### Finding the biaxial strain in the (001) plane at which MnO2 (P4_2nm) reaches a target band gap

Here is how I found the biaxial strain in the (001) plane at which MnO2 (P4_2nm) has a band gap of 0.66 eV, to within 0.02 eV. All runs were done with PBEsol+U in SIESTA. The geometries come from an earlier relaxation with r2SCAN, not from these calculations. Bear in mind that the calculations can be set up at -1.5, 0, +1.5 and +3 % and at no other settings.

My starting point was +1.5 %, and the result there was 0.54 eV. Since the result was too low and one point alone gives no direction, I added a run at +3 %, which came out at 0.40 eV.

Drawing a straight line through the last two results puts the target at roughly +0.2 %. The closest setting I could use was 0 %, and there the result was 0.67 eV. Since this lies within the tolerance, the search was complete after three runs.